Target: a lattice parameter c of 7.614 Å for MgAlNi6C2 (P4/mmm), within 0.009 Å. I vary the pressure and calculate with PBE, using VASP. I have no settings other than 0, 5, 10 and 15 GPa to work with.

The first run, at 10 GPa, gives 7.491 Å. I need to correct a value that is too low. Given that pressure usually shortens the lattice parameters, the setting to try is 5 GPa. It yields 7.548 Å. Drawing a straight line through the last two results, I expect the target at about -0.8 GPa. At 0 GPa, the nearest setting, the result is 7.611 Å. That is within the tolerance, so I stop here.

The table lists every run so far, in the order of execution.

| pressure (GPa) | c (Å) |
|---|---|
| 10 | 7.491 |
| 5 | 7.548 |
| 0 | 7.611 |